We looked among 11 point defects in crystals that contain carbon for one whose substitution energy came to 1.02 eV, within 0.20 eV, calculating one candidate after another with PET-OMAD-S in UPET 0.3.1. For each candidate, the change in volume per atom was known from previous calculations. These values are collected in the following table.

```
candidate,crystal structure,defect,change in volume (%)
Ti3AlC,Pm-3m,"Pb-doped, cell of 40 atoms",0.75
Si7C,C2/m,"N-doped, cell of 32 atoms",-0.56
SiGe4C5,Cm,"Ga-doped, cell of 30 atoms",-0.01
Si2Ge3C,P3m1,"Bi-doped, cell of 24 atoms",3.56
ScAlCO,R-3m,"N-doped, cell of 32 atoms",-0.66
TiW3C2N2,P3m1,"Si-doped, cell of 32 atoms",3.14
TiNbAlC,P-6m2,"Cd-doped, cell of 32 atoms",0.97
Si4GeSn2C5,Cm,"Sb-doped, cell of 36 atoms",2.53
Ti2NbCN2,P3m1,"B-doped, cell of 24 atoms",0.83
MoSi3C4,P3m1,"Al-doped, cell of 32 atoms",1.22
Si3SnC4,P3m1,"As-doped, −1.5% biaxial strain in the (0001) plane, cell of 32 atoms",2.04
```

Earlier results for point defects in crystals that contain carbon showed that those with a larger change in volume per atom mostly had a higher substitution energy, and this guided the choice.

First came Bi-doped Si2Ge3C, and its substitution energy turned out to be 1.70 eV.

With the result too high, the next pick was Si-doped TiW3C2N2, whose change in volume per atom was smaller at 3.14 %. It gave 3.26 eV.

Contrary to the rule of thumb, Si-doped TiW3C2N2 took the value further from the target. The change in volume per atom alone did not decide the outcome, and the search continued. Since the value was above the target, Al-doped MoSi3C4 was tried next, with a smaller change in volume per atom of 1.22 %. The result was 1.16 eV.

This was the crystal in question, since its value lay within the tolerance of the target.